The question is at which thickness of a film with (010) faces the mean nearest-neighbour distance of NbWB2 (Amm2) reaches 2.052 Å, within 0.002 Å. We answer it with LDA calculations in VASP 6.6.1. The available runs are at 4.8, 6.4, 8 and 9.6 Å only.

At 6.4 Å the result is 2.030 Å. That is too low. One run does not tell us which way to go, so we try 9.6 Å next and get 2.057 Å.

With the target between 6.4 Å and 9.6 Å, we pick 8 Å in the middle range and get 2.051 Å. That is inside the tolerance. No further runs are needed.

All the runs so far appear below, from first to last.

```
thickness (Å)  mean nearest-neighbour distance (Å)
6.4                                          2.030
9.6                                          2.057
8                                            2.051
```